Matching a required maximum zone-centre phonon frequency without LO shift within a set of crystals of three elements

For 11 crystals of three elements, the aim is to find one with a maximum zone-centre phonon frequency without LO shift of 177 cm⁻¹ (tolerance 20 cm⁻¹). The maximum zone-centre phonon frequency without LO shift was obtained one candidate at a time, using PBEsol in the unnamed plane-wave code. The mean atomic mass is already known for every candidate and is listed below.

| candidate | structure | mean atomic mass (u) |
|---|---|---|
| ScNbO4 | P-4m2 | 34 |
| TiNbC2 | P-3m1 | 41 |
| In7AsP6 | Cm | 76 |
| Cu2AgRu | P3m1 | 84 |
| CaGe2Sn2 | P-3m1 | 85 |
| Ce3HfO8 | C2/m | 61 |
| HfNbC2 | P-3m1 | 74 |
| LaAlGa | P-6m2 | 79 |
| Mg4Te3S | Cm | 64 |
| LuTlSe2 | R-3m | 134 |
| MoSiGe | Fdd2 | 66 |

Earlier results for crystals of three elements indicate that those with a higher mean atomic mass mostly have a lower maximum zone-centre phonon frequency without LO shift, and the choice was guided by this. The search begins with TiNbC2. Its maximum zone-centre phonon frequency without LO shift comes out as 661 cm⁻¹. As the result is above the target, CaGe2Sn2 was chosen next for its higher mean atomic mass (85 u). This gives 163 cm⁻¹. With the target of 177 cm⁻¹ matched within tolerance, the search ends at this crystal after two runs.